For SrTiO3 (cubic perovskite), find the biaxial strain in the (001) plane that gives a minimum direct gap of 3.72 eV, to within 0.01 eV. You compute each setting with HSE06 in VASP 6.6.1. All calculations use geometries relaxed beforehand with PBEsol. Only the settings -0.75, 0, +0.75 and +1.5 % are available for runs.

A first calculation at 0 % gives 3.70 eV. This lies too low. To learn which way the value moves, a second run at +1.5 % follows, giving 3.64 eV. From a linear estimate, the target lies at about −0.50 %. You run the nearest setting, −0.75 %, which gives 3.72 eV. The value is within the tolerance, and the search ends after three runs.